Target transverse speed of sound: a search across crystals that contain platinum

Which of 13 crystals that contain platinum has a transverse speed of sound of 3.1 km/s, within 0.1 km/s? To answer this, I calculated the transverse speed of sound of one candidate after another with MACE-MPA-0 in MACE 0.3.16.

The mean atomic mass of each candidate is already known and is listed in the following table.

```
candidate,structure,mean atomic mass (u)
CrFe3NiPt,Pm,78.9
VPt3,Cu3Au type,159.0
CuAgPtIr,P3m1,139.7
PtMo2,R32,129.0
CoPtSi,Pm,94.0
PtIrW6,P4/mmm,186.3
Co2NiPt5Si8,Cm,86.0
MnFeNi5Pt,Pmmm,74.9
Fe2Ni4PdPt,Pm,81.0
Zn2NiPt3,C2/m,129.1
Co2PtRuSi8,P4/mmm,53.2
Fe2Ni6Pd3Pt,Pmm2,81.5
CoPtRu6Si8,Pm,67.8
```

Among crystals that contain platinum, a higher mean atomic mass has mostly gone with a lower transverse speed of sound in earlier results, and I chose candidates accordingly.

The first candidate is CrFe3NiPt, whose transverse speed of sound comes out as 2.1 km/s. The value is below the target. Moving to a lower mean atomic mass, I calculated CoPtRu6Si8, whose mean atomic mass is 67.8 u, and found 3.6 km/s. From a linear estimate based on the last two results, the target corresponds to a mean atomic mass near 71.5 u. The closest remaining candidate is MnFeNi5Pt, with 74.9 u. Its result is 3.1 km/s. That is within the tolerance of the target, and I stopped the search at this crystal.